The aim is to find which of 12 crystals of space group P3m1 has a shear modulus of 40 GPa, to within 3 GPa. The shear modulus is calculated for one candidate at a time with PET-OMat-S in UPET.

The candidates and their mean nearest-neighbour distance, taken from earlier calculations, are shown below.

\begin{tabular}{lr}
\hline
candidate & mean nearest-neighbour distance (Å) \\
\hline
Ni5Pt3Si4 & 2.3580 \\
Zr3HfNb2N6 & 2.2566 \\
Al4GaInAs6 & 2.4933 \\
AlIn5P6 & 2.5238 \\
AlGa2InSb4 & 2.7207 \\
Hg8SeS7 & 2.6019 \\
Al5GaAs3P3 & 2.4137 \\
Sc3Al2GaN6 & 1.9787 \\
TiCrMoN3 & 2.0934 \\
ZrSiGe2 & 2.4852 \\
Al2GaAs3 & 2.4834 \\
AlCuRh & 2.5345 \\
\hline
\end{tabular}

For crystals of space group P3m1, previous results suggest that the shear modulus is mostly lower when the mean nearest-neighbour distance is larger, and the candidates are chosen with this in mind.

The search starts with Sc3Al2GaN6, which gives 64 GPa. Since this lies above the target, the next candidate is TiCrMoN3, with a larger mean nearest-neighbour distance of 2.0934 Å. It gives 90 GPa. Against expectation, the value for TiCrMoN3 is further from the target, so the mean nearest-neighbour distance is only part of the picture. As the result is too high, the search moves to a larger mean nearest-neighbour distance, choosing Al5GaAs3P3 (2.4137 Å). This gives 43 GPa. This crystal is therefore the one that was looked for, and no further candidates need checking.